Finding a target shear modulus in crystals that contain indium

Which of 10 crystals that contain indium has a shear modulus of 10.46 GPa, within 1.00 GPa? We calculate the shear modulus one candidate at a time with PET-OMat-S in UPET.

The table lists the mean nearest-neighbour distance of each candidate from earlier calculations.

| candidate | mean nearest-neighbour distance (Å) |
|---|---|
| InAs (NiAs type) | 2.892 |
| Al3InSb3As (Cm) | 2.624 |
| GaInBi2 (P3m1) | 2.851 |
| MgTiIn2S6 (R3) | 2.485 |
| GaInBiP (Pmm2) | 2.579 |
| Al2In3As4P (Cm) | 2.501 |
| AlGa2InSb4 (P1) | 2.713 |
| AlGaIn4As3P3 (Cm) | 2.506 |
| InB4P5 (Cm) | 2.030 |
| Al3In3Co2CuAu (Pm) | 2.530 |

Earlier results show a trend for crystals that contain indium. A larger mean nearest-neighbour distance usually comes with a lower shear modulus. We choose candidates with this in mind.

1. First candidate: GaInBiP, with 15.79 GPa.
2. Since the result is too high, the next candidate has a larger mean nearest-neighbour distance: Al3InSb3As, at 2.624 Å, giving 26.07 GPa.
3. Al3InSb3As does not follow the rule of thumb and lands further off. The mean nearest-neighbour distance is not the whole story. We go on. Since the result is too high, the next candidate has a larger mean nearest-neighbour distance: AlGa2InSb4, at 2.713 Å, giving 24.50 GPa.
4. Too high. Next is GaInBi2, whose mean nearest-neighbour distance is larger, at 2.851 Å. The result is 15.13 GPa.
5. The value is above the target. We move to a larger mean nearest-neighbour distance and try InAs (2.892 Å), which gives 10.08 GPa.

The result meets the target of 10.46 GPa, so this is our crystal.